On the biaxial strain in the (0001) plane at which WS2 (P6_3/mmc) attains a set density

For WS2 (P6_3/mmc), the biaxial strain in the (0001) plane is varied until the density equals 7.483 g/cm³ within 0.040 g/cm³. All runs use PBE+D3(BJ) in GPAW. Runs can be performed at the following settings only: -3, -1.5, 0, +1.5 and +3 %.

First, 0 % is tried, giving 7.888 g/cm³.

So far the result is too high. It is known that stretching a crystal usually lowers its density. The next setting was therefore +3 %, which gave 7.506 g/cm³. With this, the target of 7.483 g/cm³ is matched within the tolerance. The search ends here.